At which biaxial strain in the (010) plane does the strain normal to the plane of NbReMo2S8 (Imm2) reach −0.3 %, within 0.1 %? This is answered by calculations with PET-MAD-S 1.6+D3(BJ) in UPET. The possible settings for a run are limited to -1.5, -0.75, +0.75 and +1.5 %, so the answer has to be found among these values.

Run 1 is made at +1.5 %. It gives −0.5 %. Because a crystal that is stretched in a plane usually gets thinner across it, a result that is too low tells us which side to search next. The protocol takes −0.75 % and obtains 0.3 %.

From the last two results a linear estimate of +0.94 % follows. The nearest available setting to this is +0.75 %, which gives −0.2 %. This value satisfies the tolerance, so the protocol stops at this point.